To find the biaxial strain in the (0001) plane at which GeO2 (P3_121) has an in-plane stress of 1.7 GPa (within 0.2 GPa), I ran a series of SG4 calculations in VASP 6.6.1. No settings other than -3, -1.5, +1.5 and +3 % can be used for the runs.

At −1.5 %, the calculation gives −1.0 GPa. Because more stretching needs more tensile stress, and the current value is too low, the appropriate next step is +1.5 %. The run there gives 0.9 GPa.

A straight line through the last two runs reaches the target at about +2.8 %. The nearest available setting is +3 %, which gave 1.8 GPa. That is close enough to the target of 1.7 GPa, and the search concludes after three runs.

Below is a summary of every run mentioned above, listed in the order in which it was made.

| strain (%) | in-plane stress (GPa) |
|---|---|
| −1.5 | −1.0 |
| 1.5 | 0.9 |
| 3 | 1.8 |